To find a crystal with a longitudinal speed of sound of 5.286 km/s, within 0.090 km/s, candidates from a set of 14 crystals that contain nickel are calculated one by one. The calculations use LDA in SIESTA.

Listed below is the mean nearest-neighbour distance for each candidate, known from calculations carried out earlier.

```
candidate     structure  mean nearest-neighbour distance (Å)
TiNiSn     half-Heusler                                 2.52
YNiBi      half-Heusler                                 2.74
Al6Ni2Ru          P-3m1                                 2.42
NiSi2          fluorite                                 2.32
ScNiP      half-Heusler                                 2.41
Al2NiRh          P4/mmm                                 2.49
NiPtMo             Imm2                                 2.60
NbNiSi     half-Heusler                                 2.42
ZnNiPt2            C2/m                                 2.60
NiPd3        Cu3Au type                                 2.66
Ni3Pt        Cu3Au type                                 2.52
NbNiPt             Imm2                                 2.65
NiRu             P4/mmm                                 2.54
Al2NiRu          P4/mmm                                 2.51
```

Within crystals that contain nickel, previous results show an opposite trend between the two properties: as the mean nearest-neighbour distance increases, the longitudinal speed of sound mostly decreases. The next candidate is chosen with this in mind. The search begins with Al2NiRu, which gives 7.082 km/s. The last result is too high, so a crystal with a larger mean nearest-neighbour distance is next: YNiBi, whose mean nearest-neighbour distance is 2.74 Å. It gives 4.419 km/s. Drawing a straight line through the last two points gives a mean nearest-neighbour distance of roughly 2.67 Å for the target, and the nearest remaining candidate, NiPd3 (2.66 Å), yields 5.248 km/s. This is the crystal that was looked for, found after three runs.